We search for the pressure at which the lattice parameter c of Sb4Te3S3 (C2/m) reaches 6.87 Å within 0.01 Å, computing each run with PBE+D3(BJ) in CP2K. Runs are possible only at 0, 1, 2 and 3 GPa, and the search therefore stays within this set.

At 0 GPa, the first calculation yields 6.96 Å.
The current value is too high. Since pressure usually shortens the lattice parameters, the search moves to 2 GPa, which gives 6.87 Å.
The value falls within the tolerance. We stop the search.